Using HISS in the unnamed plane-wave code, we calculate the band gap of 13 crystals of two elements one at a time until one reaches 2.5 eV, within 0.3 eV. All calculations start from crystal structures that were first relaxed with HSE06+D3. We start from the mean atomic mass of the candidates, which is known and listed here.

| candidate | structure | mean atomic mass (u) |
|---|---|---|
| CO2 | rutile | 15 |
| PtS2 | CdI2 type | 86 |
| SiS2 | CdI2 type | 31 |
| Se2C | P4_2/mnm | 57 |
| CO2 | Cmce | 15 |
| CO2 | Pa-3 | 15 |
| Bi2Te3 | R3m | 160 |
| ZrS3 | P2_1/m | 47 |
| CS2 | Pbcn | 25 |
| HgO | Pnma | 108 |
| Se2C | rutile | 57 |
| CS2 | rutile | 25 |
| CO2 | P4_2/mnm | 15 |

For crystals of two elements, earlier results indicate that the band gap is mostly smaller where the mean atomic mass is higher. This relation helps in choosing which candidate to try. For CS2 (rutile), the first candidate, the calculated band gap is 4.4 eV. This is too high, so a crystal with a higher mean atomic mass is chosen next: ZrS3, with a mean atomic mass of 47 u. It gives 2.4 eV. This meets the target: ZrS3 has a value of 2.4 eV, and the search is complete after two runs.